The biaxial strain in the (10-10) plane at which LiMg (WC type) reaches a target volume per atom

The aim is to find the biaxial strain in the (10-10) plane at which the volume per atom of LiMg (WC type) reaches 21.257 Å³, to within 0.030 Å³. This is determined from calculations with PBE in VASP. The settings open to calculation are limited to -1.5, -0.75, 0, +0.75 and +1.5 %.

Starting at -0.75 %, the result is 21.059 Å³. At this stage the result is too low. It is known that stretching a crystal usually gives it more volume, so the search moved to +0.75 %, which gave 21.444 Å³.

A linear estimate from the last two runs puts the target at roughly +0.02 %. The closest setting available is 0 %, and it gives 21.272 Å³. This meets the target within the tolerance, so the search is complete after three runs.